The question here is at which biaxial strain in the (001) plane the mean nearest-neighbour distance of TiFe (CsCl type) reaches 2.5601 Å, within 0.0020 Å. We answer it with r2SCAN calculations in the unnamed code. The set of settings that can be run is fixed to 0, +1.2, +2.4 and +3.6 %.

We start at +2.4 % and get 2.5770 Å.

The result so far is too high. Since stretching a crystal usually moves its atoms apart, the next run moves to 0 %, which gives 2.5441 Å.

A linear estimate from the last two runs suggests +1.2 %. The nearest setting on offer is +1.2 %, and it gives 2.5604 Å.

This is within the tolerance of the target, so the search stops here.